At which number of layers does the band gap of MoS2 (R3m) reach 0.798 eV, within 0.040 eV? We answer this with LDA calculations in VASP 6.6.1. The structures used here come from an earlier relaxation with PBE+D3(BJ), a different method. Keep in mind that runs can be done at 1, 2, 3 and 4 layers and nowhere in between.

Start with 1 layer: the result is 1.793 eV.

The first result, taken at an end of the range, was too high. That leaves settings on one side only, so we go on with 2 layers, which yields 1.151 eV.

The step helped but was too short. Continuing to 4 layers gives 0.811 eV.

That is close enough to 0.798 eV, so we stop.